The task is to pick, from 11 crystals of three elements, one with a density of 5.94 g/cm³, allowing 0.30 g/cm³ either way. The density of each candidate is calculated with PET-OMAD-S in UPET, one at a time.

To guide the search, we can use the mean atomic mass of each candidate, which is already known and given in the table.

```
candidate,structure,mean atomic mass (u)
Ti3P2Te3,P-62m,73.54
ZnGeN2,Ima2,41.51
SrSnO3,cubic perovskite,50.87
InSbS4,Cmmm,60.80
HfAgSn,P-62m,135.02
Ge2SiN4,R3m,32.77
Li2RuSb2,Cmcm,71.69
InAuSn,R-3m,143.50
YTaS4,P2/c,66.35
GaInF6,R-3,37.32
TaAlRu2,P4/mmm,102.52
```

To choose among the candidates, we relied on a trend seen in earlier results for crystals of three elements: a higher mean atomic mass mostly goes with a higher density. We begin the search with HfAgSn and obtain a density of 11.15 g/cm³. That lies above the target, so we move to InSbS4, which has a lower mean atomic mass of 60.80 u. The calculation gives 4.30 g/cm³. A straight line through the last two results puts the target at a mean atomic mass of about 78.57 u. Of the candidates left, Ti3P2Te3 comes nearest, with 73.54 u, and it gives 6.26 g/cm³. A linear estimate from the last two results points to a mean atomic mass of roughly 71.46 u. Among the crystals not yet calculated, Li2RuSb2 is nearest at 71.69 u, and we obtain 5.72 g/cm³. This crystal is therefore the one we set out to find, with 5.94 g/cm³ as the target, and no further candidates needed checking.